A worked example: setting the lattice parameter a of PbSe2 (I4/mcm) through the share of Se replaced by S

The task is to find the share of Se replaced by S at which PbSe2 (I4/mcm) has a lattice parameter a of 6.4761 Å, allowing a deviation of 0.0200 Å. To do so, we perform calculations with TPSS in VASP 6.6.1. It should be kept in mind that runs are possible at 0, 25, 50, 75 and 100 % and at no other settings.

To begin with, we try 25 %, and the result is 6.3876 Å. Because the value is too low and one run gives no sense of direction, we make a second run, at 0 %. This gives 6.4659 Å. This lies within the tolerance, and we stop the search at this point.